# Matching a wanted mean nearest-neighbour distance within a set of crystals that contain molybdenum

Here we have 11 crystals that contain molybdenum. We want one whose mean nearest-neighbour distance is 2.57 Å, give or take 0.03 Å. The runs use PBE in the unnamed plane-wave code, one candidate at a time.

We start from the mean atomic mass, which is known for all candidates:

```
candidate   structure  mean atomic mass (u)
Mo2P3F3          Cmmm                 42.73
RuMo        CsCl type                 98.51
In7Mo           Im-3m                112.46
Ta3Mo5Si8        Pmm2                 77.95
Na2TiMoO6      P4/mmm                 28.58
W2MoN3           Immm                 84.28
MoPb2          P6_222                170.12
ZrTaMo2Si4       Pmm2                 72.05
HfTi2Mo3N6       P3m1                 53.84
TiMoN2          P-6m2                 42.96
TaMo3          P4/mmm                117.20
```

Earlier results hold a useful hint for crystals that contain molybdenum. Those with a higher mean atomic mass tend to have a larger mean nearest-neighbour distance. So the mean atomic mass guides the search.

We begin with In7Mo and obtain 3.16 Å.

This lies above the target. So we move to a lower mean atomic mass. HfTi2Mo3N6 has 53.84 u and gives 2.15 Å.

Linear estimate puts the mean atomic mass at about 78.22 u, so Ta3Mo5Si8 (77.95 u) is next. It gives 2.56 Å.

It is within the tolerance, so the search ends with this crystal.